# Matching a required substitution energy within a set of gallium-doped crystals

Which of 11 gallium-doped crystals has a substitution energy of 3.38 eV, within 0.20 eV? The substitution energy is calculated with PBEsol in VASP 6.6.1, one candidate at a time. Earlier calculations already give the distance to the site's neighbours of every candidate. Listed below.

| candidate | crystal structure | defect | mean distance to neighbours (Å) |
|---|---|---|---|
| Nb3Al5 | Pmmm | Ga-doped, cell of 32 atoms | 2.86 |
| WSnO4 | P2_13 | Ga-doped, cell of 24 atoms | 1.94 |
| ReB2 | P6_3/mmc | Ga-doped, cell of 24 atoms | 2.02 |
| Pb5Se4S | R-3m | Ga-doped, cell of 30 atoms | 2.85 |
| La2Zr2O7 | Fd-3m | Ga-doped, cell of 44 atoms | 2.02 |
| NaAlSi | P4/nmm | Ga-doped, +0.75% biaxial strain in the (001) plane, cell of 24 atoms | 2.58 |
| YSc2InN4 | Pmmm | Ga-doped, cell of 32 atoms | 2.22 |
| Si3Ge3N8 | Cc | Ga-doped, cell of 28 atoms | 1.89 |
| Mg2Cd3Te5 | R3m | Ga-doped, cell of 30 atoms | 2.76 |
| HgCdSe2 | P3m1 | Ga-doped, cell of 36 atoms | 2.48 |
| CdNi3C | Pm-3m | Ga-doped, cell of 40 atoms | 2.57 |

Guide for the search: among gallium-doped crystals, the distance to the site's neighbours and the substitution energy have mostly moved in opposite directions in earlier results, a larger distance to the site's neighbours going with a lower substitution energy. Started with Ga-doped Mg2Cd3Te5. Its substitution energy comes out at 0.95 eV. Too low, so next a crystal with a smaller distance to the site's neighbours: Ga-doped HgCdSe2 (distance to the site's neighbours 2.48 Å), which gives 0.42 eV. Ga-doped HgCdSe2 breaks the rule of thumb, moving away from the target. So the distance to the site's neighbours does not settle the matter by itself. Carrying on. Since the last result is too low, tried Ga-doped ReB2 (a smaller distance to the site's neighbours, 2.02 Å) and got 3.45 eV. This is the crystal sought (target 3.38 eV). Search stopped after three runs.